This search finds the biaxial strain in the (100) plane that brings the density of ZnSO4 (Pnma) to 3.77 g/cm³, with a tolerance of 0.01 g/cm³. All runs were done with PBE in VASP. For this question, the choice is limited to -3, -2, -1 and 0 %, since those are the only settings at which runs are possible.

We start at 0 %. This gives 3.72 g/cm³. At this point the result is too low. It is known that stretching a crystal usually lowers its density. Following that, the next run uses −1 %, and the value there is 3.77 g/cm³. That result is close enough to the target, and the search ends.